### Adjusting biaxial strain in the (001) plane to reach a chosen mean nearest-neighbour distance in Sn (I4_1/amd)

Goal: a mean nearest-neighbour distance of 3.013 Å (within 0.003 Å) for Sn (I4_1/amd), to be reached by adjusting the biaxial strain in the (001) plane. All runs used PBEsol in the unnamed code. Only the settings 0, +0.8, +1.6 and +2.4 % were available for runs.

First run at +2.4 %: 3.078 Å. The value so far was too high. Since stretching a crystal usually moves its atoms apart, the next run used +0.8 %, on the side this pointed to, and gave 3.036 Å. A straight line through the last two runs reached the target at about −0.08 %. The nearest available setting was 0 %, which gave 3.015 Å. That met the target within the tolerance. The search was closed after three runs.